Goal: find, among 12 crystals of space group Cm that contain sulfur, a crystal whose mean nearest-neighbour distance is 2.37 Å within 0.01 Å. Calculations use rev-vdW-DF2 in VASP, one candidate at a time. The mean atomic mass of each candidate is already known and is listed below.

| candidate | mean atomic mass (u) |
|---|---|
| Nb3WTeSe4S3 | 83.52 |
| ReWMo2S8 | 68.20 |
| W3TeS5 | 93.27 |
| Ga3InS4 | 56.53 |
| GaSb3Te2SeS3 | 86.54 |
| WSnS4 | 71.80 |
| GeBiSbS4 | 75.94 |
| Bi3SbS8 | 83.77 |
| BiSbTe2S | 123.60 |
| Ge4Se3S | 69.94 |
| ZnSn7S8 | 72.05 |
| ReWMoS6 | 73.15 |

Among crystals of space group Cm that contain sulfur, a higher mean atomic mass has mostly gone with a larger mean nearest-neighbour distance in earlier results, so the choice is made with that in mind.

Starting with W3TeS5, the result is 2.45 Å. Too high. Next is Bi3SbS8, which has a lower mean atomic mass (83.77 u), giving 2.44 Å. Above target, so the next pick is ReWMoS6, whose mean atomic mass, 73.15 u, is lower. Result: 2.40 Å. A linear estimate from the last two results places the target near a mean atomic mass of 65.19 u. The closest remaining candidate is ReWMo2S8 (68.20 u), which gives 2.41 Å. This goes the wrong way, with ReWMo2S8 further from the target than the previous candidate. More than mean atomic mass matters here, and the search carries on. With the value too high, Ga3InS4 comes next for its lower mean atomic mass of 56.53 u, and it gives 2.37 Å. Close enough to 2.37 Å. This crystal is the one, found after five runs.